## Tuning the mean nearest-neighbour distance of TiSiC2 (R3m) by strain along [0001] under uniaxial stress

I wanted to find the strain along [0001] under uniaxial stress at which TiSiC2 (R3m) had a mean nearest-neighbour distance of 1.940 Å, to within 0.001 Å, and ran PBEsol calculations in Quantum ESPRESSO 7.5 to find it. Runs were possible at 0, +1.2, +2.4 and +3.6 % and at no other settings.

My first run was at 0 %. It gave 1.927 Å.

The result so far was too low, and stretching a crystal usually moves its atoms apart. That pointed to +2.4 % as the next setting, which gave 1.940 Å.

The result was within the tolerance, which ended the search after two runs.